## Crystals that contain lanthanum: a search on density of states near the Fermi level

We look for a crystal among 11 crystals that contain lanthanum with a density of states near the Fermi level of 0.146 states/eV per atom. A deviation of up to 0.020 states/eV per atom is accepted. Each candidate is calculated separately with GPAW 26.7.0 at the WC level.

The table below shows the volume per atom for each candidate. These values come from earlier calculations.

```
candidate                  volume per atom (Å³)
LaB6 (Pm-3m)                               10.1
LaAlGe (P-6m2)                             23.0
LaRhGe3 (I4mm)                             19.5
LaO (rock salt)                            16.6
LaS (rock salt)                            24.6
LaGa2Pt3 (P6/mmm)                          18.2
LaAuO3 (cubic perovskite)                  14.1
LaCu2Ge2 (I4/mmm)                          17.7
LaRu2Ge2 (I4/mmm)                          18.5
LaMg (CsCl type)                           29.9
LaCuO3 (cubic perovskite)                  11.3
```

Among crystals that contain lanthanum, a larger volume per atom mostly goes with a higher density of states near the Fermi level. This comes from earlier results. It helps us pick the next candidate. First up is LaAlGe, with a density of states near the Fermi level of 0.194 states/eV per atom. This is too high. So we pick a crystal with a smaller volume per atom: LaRu2Ge2, at 18.5 Å³. It gives 0.475 states/eV per atom. The result for LaRu2Ge2 does not follow the trend. The volume per atom is not the only thing that counts. Since the value is too high, we look for a smaller volume per atom. LaCuO3 has 11.3 Å³. It gives 0.227 states/eV per atom. The result is above the target. The next candidate should have a smaller volume per atom. We take LaB6, whose volume per atom is 10.1 Å³, and get 0.130 states/eV per atom. This crystal meets the target of 0.146 states/eV per atom within the tolerance. We stop here, after four runs.